Which of 10 crystals that contain molybdenum has a Fermi velocity of 2.3 ×10⁵ m/s, within 0.2 ×10⁵ m/s? The Fermi velocity is calculated for one candidate at a time with PBE+D3(BJ) in VASP.

Values of the volume per atom, known from earlier calculations, are listed for all candidates below.

```
candidate,structure,volume per atom (Å³)
MoN,NiAs type,9.858
Mo2N,R-3m,11.808
MoN,WC type,9.977
ZrMoPBr,Pmm2,18.487
MoCl,R-3m,17.013
ZrMoPCl,Pmm2,16.942
MoAsI,R3m,21.246
ZrMoPI,Pmm2,20.416
MoN,zinc blende,12.308
MoSe2,CdI2 type,19.529
```

The selection is guided by a trend seen in earlier results for crystals that contain molybdenum: those with a larger volume per atom tend to have a lower Fermi velocity.

The first result, for ZrMoPCl, is 2.6 ×10⁵ m/s.

Since the value exceeds the target, the next candidate has a larger volume per atom. This is ZrMoPBr (18.487 Å³), which yields 2.3 ×10⁵ m/s.

This crystal therefore meets the requirement, and the search concludes after two runs.